The strain along [0001] under uniaxial stress at which the minimum direct gap of BaTiO3 (R3m) reaches 3.36 eV, within 0.02 eV, is determined from calculations with r2SCAN in Quantum ESPRESSO 7.5. All calculations were performed on structures previously relaxed with PBE. The settings accessible to the calculations are restricted to -2, -1, 0, +1 and +2 %.

At 0 %, a value of 3.54 eV is obtained. A second run is required because the first value lies above the target and a single point does not indicate the direction. At -1 %, 3.45 eV is obtained.

A straight line through the last two results reaches the target at about -2.0 %. The nearest available setting, -2 %, gives 3.35 eV. The target value, 3.36 eV, is thus reached within the tolerance, and the search was stopped.